Finding the pressure at which Ta3Nb2Ru3 (R-3m) reaches a target volume per atom

Question: at which pressure does the volume per atom of Ta3Nb2Ru3 (R-3m) reach 16.07 Å³, within 0.04 Å³? Calculations with PET-OMat-S in UPET answer it. Runs are possible only at 0, 3, 6 and 12 GPa.

A run at 0 GPa opens the search with 16.91 Å³. With the value too high, the search turns to 3 GPa, because pressure lowers the volume per atom. The run gives 16.68 Å³. A straight line through the last two runs reaches the target near 11.0 GPa. The nearest available setting is 12 GPa, which gives 16.05 Å³. The value falls within the tolerance. No further run is needed.